### Determination of the strain along [110] under uniaxial stress required for a target mean nearest-neighbour distance in MgF2 (fluorite)

The mean nearest-neighbour distance of MgF2 (fluorite) was calculated with SIESTA 5.4.2 at the vdW-DF-cx level for several values of the strain along [110] under uniaxial stress, until a value of 2.138 Å was reached within 0.002 Å. Only the settings -3, -2, -1 and 0 % could be sampled in the calculations.

The first calculation, performed at 0 %, yielded 2.163 Å. The value obtained so far was too high. Since stretching a crystal usually moves its atoms apart, the search moved to -1 %, which gave 2.150 Å. From a straight line through the two most recent points, the target is expected at about -1.9 %. The run at -2 %, the nearest available setting, yielded 2.137 Å. With this value, the target is reproduced within the tolerance, and the search was terminated.

For reference, the runs discussed above are tabulated below in the order in which they were made.

\begin{tabular}{lr}
\hline
strain (\%) & mean nearest-neighbour distance (Å) \\
\hline
0 & 2.163 \\
-1 & 2.150 \\
-2 & 2.137 \\
\hline
\end{tabular}